**A search over strain along [001] under uniaxial stress for the wanted minimum direct gap of Ba2GeO4 (I4/mmm)**

The goal is a minimum direct gap of 4.525 eV for Ba2GeO4 (I4/mmm), within 0.007 eV. We look for the strain along [001] under uniaxial stress that gives it. The runs use TASK in VASP. All structures had already been relaxed with HSE06. The values here were calculated on those structures. There are runs at -1, 0, +1 and +2 %. Those are the only settings we can use.

We start at 0 %. The result is 4.483 eV. That is too low. One run does not tell us which way to go, so we try −1 %. It gives 4.529 eV. That result falls inside the tolerance. The search ends here, with two runs in total. Interpolating between the runs, exactly 4.525 eV would come at about −0.91 %.